The aim is to find the biaxial strain in the (001) plane at which HfWSi2O8 (Imm2) has a minimum direct gap of 1.46 eV, within 0.02 eV. Method: HSE06@PBE in GPAW. The structures used here are r2SCAN relaxations. Runs are possible only at the following settings: -1, 0, +1 and +2 %.

First run: 0 %, result 1.58 eV.

That is too high, and one run does not show which way to go. A second run at −1 % gives 1.66 eV.

That step made things worse. At +1 %, on the opposite side, the result is 1.49 eV.

The direction holds, so the next run continues to +2 %. It gives 1.40 eV.

The search ends without a match. The target of 1.46 eV falls between the results for +1 % and +2 %, which are adjacent settings, and both miss the tolerance. +1 % comes closest at 1.49 eV. Linear interpolation puts the target near +1.3 %.